At which pressure does Mo (bcc) attain a volume per atom of 14.94 Å³, within 0.03 Å³? The question was addressed by a series of PBEsol calculations in the unnamed code. The runs are restricted to the settings 0, 2.5, 5, 7.5 and 10 GPa.

The first setting tested was 0 GPa, giving 15.32 Å³. It is known that pressure lowers the volume per atom. Because the current value is too high, 2.5 GPa was chosen next, and it yielded 15.19 Å³. A straight line through the last two runs reaches the target at about 7.3 GPa. The nearest available setting, 7.5 GPa, gave 14.94 Å³. With this result inside the tolerance, the search was concluded after three runs.